Which of 10 crystals of space group P-43m has a density of 9.327 g/cm³, within 0.200 g/cm³? The density is calculated with PBE in VASP, one candidate at a time.

The candidates are listed with their known mean atomic masses:

| candidate | mean atomic mass (u) |
|---|---|
| Zn3CdS4 | 55 |
| SiGe3C4 | 37 |
| Ta4Ge3C | 119 |
| Ga4AsN3 | 49 |
| V4Ni4Si3Pb | 61 |
| AlGa3Bi4 | 134 |
| Hf4Ni4Si3Ge | 92 |
| BaNaIn3P4 | 70 |
| Ga4BiSb3 | 107 |
| Cd4AgAu3Sb4 | 136 |

Among crystals of space group P-43m, earlier results indicate that a higher mean atomic mass mostly goes with a higher density. The choice of candidates was guided by this.

For V4Ni4Si3Pb, taken first, the density is found to be 6.840 g/cm³. Below target, hence a candidate with a higher mean atomic mass: Hf4Ni4Si3Ge (mean atomic mass 92 u) gives 9.399 g/cm³. This result meets the target of 9.327 g/cm³, so the crystal sought has been found, after two runs.